**Picking one of the crystals that contain cobalt by its volume per atom**

Our candidates are 10 crystals that contain cobalt. The goal is a volume per atom of 15.636 Å³, within 0.500 Å³. Each calculation uses PBE in VASP and covers one crystal.

The table below gives the known mean atomic mass of each candidate.

```
candidate	structure	mean atomic mass (u)
Zn3Co	P4_2/mnm	63.8
Nd2FeCo3Si4	P-4m2	63.3
TbDy2CoAu2	P2_1/m	156.1
Sr8Co3Rh2	P4mm	83.4
ScCoRh	Imma	68.9
CoNiMoSi6	I4mm	42.5
CoRh2O4	spinel	47.0
MnCoNi6	Pmm2	58.3
NbCo2MoSi2	Pmn2_1	60.5
Sm2Al2Fe9Co6	R-3m	63.7
```

Earlier results for crystals that contain cobalt link the two properties: a higher mean atomic mass mostly comes with a larger volume per atom. This holds for crystals that contain cobalt, and we use it to guide the choice.

First candidate: CoNiMoSi6. Its volume per atom is 13.961 Å³.

Too low. The next candidate should have a higher mean atomic mass. We choose CoRh2O4, whose mean atomic mass is 47.0 u, and get 11.198 Å³.

The rule of thumb fails for CoRh2O4. Its result is further from the target. Other things matter besides the mean atomic mass. We go on. We are below the target. So we look for a higher mean atomic mass. Zn3Co, at 63.8 u, gives 15.638 Å³.

It meets the target within the tolerance. We have found our crystal.